### Screening crystals that contain palladium by their volume per atom

Out of 12 crystals that contain palladium, we look for a crystal whose volume per atom comes to 22.496 Å³, allowing 0.300 Å³. Its volume per atom is computed candidate by candidate with SevenNet-l3i5 in SevenNet 0.13.0.

For each candidate, the mean atomic mass is known in advance, as shown in the following table.

```
candidate    structure  mean atomic mass (u)
PdIrGe           P-62m                 123.8
NiPd              R-3m                  82.6
Fe3PdN           Pm-3m                  57.6
PdP2              C2/c                  56.1
AuPdSnSb          P3m1                 136.0
PdPtIr2Si4          Pm                  99.8
NiPdPt2Si4          Pm                  83.5
V2Pd3PtGe2          Pm                  95.2
Fe3CoNiPd           Cm                  65.3
In3Pd2           P-3m1                 111.5
Ni2Pd2Si3Ge         Pm                  60.9
Au2PdPt12         C2/m                 189.4
```

The choice of candidates is guided by what earlier results show for crystals that contain palladium, namely that those with a higher mean atomic mass mostly have a larger volume per atom. Our first calculation is for In3Pd2, and it returns a volume per atom of 20.812 Å³. The result falls short of the target. We therefore choose AuPdSnSb, with its higher mean atomic mass of 136.0 u, and the calculation gives 22.414 Å³. This is within the tolerance around the target of 22.496 Å³, so the crystal sought has been found.